Which of 11 films with (11-20) faces has an electron affinity of 2.7 eV, within 0.1 eV? The electron affinity is calculated for one candidate at a time with WC in SIESTA. Prior to these calculations, all structures were relaxed using PBEsol.

Values of the band gap, known from earlier calculations, are listed for all candidates below.

| candidate | crystal structure | film | band gap (eV) |
|---|---|---|---|
| Al2SbP(11-20) | P3m1 | 6.1 Å | 0.467 |
| Pb2SeS(11-20) | R-3m | 4.2 Å | 1.659 |
| Y2CoAgSb2(11-20) | R3m | 9.1 Å | 0.190 |
| Tl3AsSe3(11-20) | R3m | 9.8 Å | 1.085 |
| K3Na2Bi5S10(11-20) | – | 10 Å, Na at the surface | 1.079 |
| GaIn2SbAs2(11-20) | P3m1 | 6.5 Å | 0.358 |
| Li3AgPCl(11-20) | R3m | 10.6 Å | 1.476 |
| Al4C3(11-20) | R-3m | 5.0 Å | 0.204 |
| Si2Ge3Sn(11-20) | P3m1 | 6.1 Å, H-capped | 1.527 |
| LiNbO3(11-20) | R3c | 5.1 Å | 3.489 |
| ZrHgS3(11-20) | R-3c | 9.9 Å | 1.059 |

Previous calculations on films with (11-20) faces show that a smaller electron affinity is mostly found together with a larger band gap. The next candidate is chosen with this in mind. For the first candidate, GaIn2SbAs2(11-20), the electron affinity comes out as 4.5 eV. Being too high, the last result points to a larger band gap. Pb2SeS(11-20), with 1.659 eV, is calculated next and gives 3.0 eV. Since the value exceeds the target, the next candidate has a larger band gap. This is LiNbO3(11-20) (3.489 eV), which yields 2.7 eV. This crystal therefore meets the requirement, and the search concludes after three runs.